At which thickness of a film with (010) faces does the work function of NbWSi4 (Cmmm) reach 4.398 eV, within 0.007 eV? We answer this with calculations using r2SCAN+rVV10 in VASP. Before these calculations, the crystal structures had been relaxed with a different method, PBE. For this question, the runs are limited to 4, 8, 12.1 and 16.1 Å. Other settings cannot be computed here.

Our first run is at 12.1 Å. It gives 4.420 eV.
This value is above the target. With only one run, we cannot yet tell which direction helps, so we try 8 Å next and get 4.441 eV.
The last change went in the wrong direction. On the other side, at 16.1 Å, the result is 4.397 eV.
This falls within the tolerance, so the search is finished.

For an overview, the following table collects all the runs in the order they were carried out.

```
thickness (Å)  work function (eV)
12.1                        4.420
8                           4.441
16.1                        4.397
```